Candidates among crystals of space group Cm that contain nitrogen for a wanted band gap

Here is how I searched 14 crystals of space group Cm that contain nitrogen for a band gap of 0.695 eV, within 0.080 eV. The runs used LDA in Quantum ESPRESSO 7.5, one candidate at a time. The structures were relaxed first, with r2SCAN. These calculations used them as they were.

The table lists the mean atomic mass of each candidate. These values were known beforehand.

<table>
<tr><th>candidate</th><th>mean atomic mass (u)</th></tr>
<tr><td>ScAl2Ga2InN6</td><td>36</td></tr>
<tr><td>ScAl3Ga2N6</td><td>29</td></tr>
<tr><td>AlBN2</td><td>16</td></tr>
<tr><td>YSc3AlN5</td><td>32</td></tr>
<tr><td>AlIn3B2N6</td><td>40</td></tr>
<tr><td>CaMgMo2N6</td><td>34</td></tr>
<tr><td>Zr2HfMoN4</td><td>64</td></tr>
<tr><td>ScAlN2</td><td>25</td></tr>
<tr><td>TaNb2N3</td><td>68</td></tr>
<tr><td>Sc3AlGaN5</td><td>30</td></tr>
<tr><td>Al3GaIn2As3N3</td><td>54</td></tr>
<tr><td>AlGaPN</td><td>35</td></tr>
<tr><td>Zr2HfMoC2N2</td><td>64</td></tr>
<tr><td>YSc4InN6</td><td>39</td></tr>
</table>

I chose by mean atomic mass. In earlier results for crystals of space group Cm that contain nitrogen, crystals with a higher mean atomic mass mostly have a smaller band gap.

First up was AlBN2. The result was 2.064 eV. The result was above the target. So I went to a higher mean atomic mass and chose YSc4InN6 (39 u). That gave 0.352 eV. Drawing a straight line through the last two points gives a mean atomic mass of roughly 34 u. CaMgMo2N6, at 34 u, is the nearest one left. It gave 0.322 eV. That didn't follow the rule. The result for CaMgMo2N6 moved away from the target, so more than mean atomic mass matters here. I kept going. We need a higher value, so we move to a lower mean atomic mass. ScAl3Ga2N6 has 29 u and gives 3.123 eV. A linear estimate from the last two results points to a mean atomic mass near 33 u. The closest remaining candidate is YSc3AlN5 (32 u). The result was 0.172 eV. The value was too low, so the next candidate needed a lower mean atomic mass. Sc3AlGaN5 has 30 u. Its result was 0.709 eV. That matches 0.695 eV within the tolerance. This is the one. It took six runs.